### TaNbCN (P3m1): reaching a target volume per atom by varying the biaxial strain in the (0001) plane

Our aim is a volume per atom of 13.33 Å³ for TaNbCN (P3m1), within 0.03 Å³, by choosing the biaxial strain in the (0001) plane. We find the right setting through PBE calculations done with VASP. Only the following settings can be computed: -2.4, -1.2, 0, +1.2 and +2.4 %.

Our starting point is 0 %. There the result is 13.66 Å³. We know that stretching a crystal usually gives it more volume. With the current value too high, this points to −1.2 % as the next setting, and the run there gives 13.50 Å³.

A linear estimate from the last two runs points to about −2.5 %. The nearest setting we can use is −2.4 %, and it gives 13.31 Å³. The result is within the tolerance of the target value, so no further runs are needed. In total the search took three runs.